We require a crystal, from 12 crystals that contain tellurium, whose effective hole mass is 0.844 mₑ (tolerance 0.050 mₑ). Each candidate is calculated in turn with Quantum ESPRESSO 7.5 at the rev-vdW-DF2 level.

The minimum direct gap of each candidate is known from earlier calculations and is listed below.

| candidate | structure | minimum direct gap (eV) |
|---|---|---|
| La2Te2S | R-3m | 1.058 |
| SnBi4Te7 | P-3m1 | 0.316 |
| Ge2Bi2Te4S | R3m | 0.732 |
| AlInTeSe | P3m1 | 0.336 |
| Ge3Te2Se | P3m1 | 0.690 |
| Ge4Te2SeS | P2_1/m | 0.547 |
| SiSnTe2F2 | Pmn2_1 | 0.639 |
| GaTe | C2/m | 0.643 |
| Sn8TeO7 | Cm | 1.372 |
| LaTeCl | P6_3mc | 2.316 |
| Zn2PbTe3 | P3m1 | 1.250 |
| WMo3Te2Se6 | P3m1 | 1.022 |

Past results for crystals that contain tellurium suggest that a larger minimum direct gap mostly means a larger effective hole mass, and this is used to guide the search.

Starting with SiSnTe2F2, the effective hole mass comes out at 0.663 mₑ. This is below the target, so a crystal with a larger minimum direct gap was chosen next: Ge2Bi2Te4S, whose minimum direct gap is 0.732 eV. It gives 0.847 mₑ. This crystal meets the requirement, and no further candidates need checking.